The aim is to find the pressure at which LiBSe2 (Cm) has a density of 4.01 g/cm³, within 0.10 g/cm³. Each run is a PBEsol calculation in VASP. Runs are possible at 0, 5, 10 and 15 GPa only.

The first run, at 10 GPa, gives 4.77 g/cm³.

The result so far is too high, and pressure raises the density. This points to 5 GPa. Result: 4.40 g/cm³.

From the last two runs, a linear estimate gives roughly -0.3 GPa. The closest setting that can be used is 0 GPa. It yields 3.78 g/cm³.

The search ends without a match. Interpolating linearly between 0 GPa and 5 GPa puts 4.01 g/cm³ near 1.9 GPa, but no available setting lies there. 0 GPa comes closest, at 3.78 g/cm³.